The task was to set the biaxial strain in its plane so that TiSnSe4 (single layer) had a maximum zone-centre phonon frequency without LO shift of 281.95 cm⁻¹, within 1.00 cm⁻¹. Calculations with LDA in CP2K 2026.2 answered it. The answer had to come from runs at -1.5, -0.75, 0, +0.75 and +1.5 %. Those were the only settings allowed.

We started at +0.75 %. The result was 267.87 cm⁻¹. This was too low. With one run only, the direction was unknown. A run at 0 % gave 272.75 cm⁻¹. A linear estimate put the target at about -1.41 %. The next run used -1.5 %, the nearest setting. Result: 282.49 cm⁻¹. That fell within the tolerance. No further run was needed.